Choosing the pressure for a desired volume per atom in NaLuTi2O6 (Amm2)

The volume per atom of NaLuTi2O6 (Amm2) depends on the pressure, and the task is to find the setting at which it equals 11.53 Å³ within 0.04 Å³. All calculations use PBE in the unnamed plane-wave code. For this question, the available settings are 0, 2.5, 5 and 7.5 GPa. Runs at any setting in between cannot be made.

At 0 GPa, the first run gives a value of 11.86 Å³.

Pressure lowers the volume per atom, as is known from physics. With the current value too high, this fixes the side on which the next setting lies, and 2.5 GPa was therefore run. Its result was 11.61 Å³.

Since the target has not yet been reached but the direction is correct, the next calculation goes further, to 5 GPa, and gives 11.40 Å³.

The closest result is that of 2.5 GPa, with 11.61 Å³. It belongs to one of the two neighbouring settings 2.5 GPa and 5 GPa, whose results enclose the target of 11.53 Å³ without either falling within the tolerance. A straight line between them reaches the target at about 3.5 GPa.

Each of the runs mentioned above is listed in the table that follows, in the order of calculation.

| pressure (GPa) | volume per atom (Å³) |
|---|---|
| 0 | 11.86 |
| 2.5 | 11.61 |
| 5 | 11.40 |